Runs with PBEsol in VASP were made to find the share of Ge replaced by Si at which LiAlGe (half-Heusler) had a Debye temperature of 490 K, within 8 K. Only the settings 0, 25, 50, 75 and 100 % were available for the runs.

The first run, at 100 %, gave 657 K. A value that was too high came from the first run, which had used the setting at the end of the range. The search therefore continued with 75 % on the only side left, and this run gave 603 K. The last two runs, joined by a straight line, pointed to about 23 %. At 25 %, the closest available setting, the result was 521 K. From the last two runs, a linear estimate placed the target near 6 %. The nearest available setting, 0 %, gave 490 K. This value was accepted as within the tolerance, which ended the search.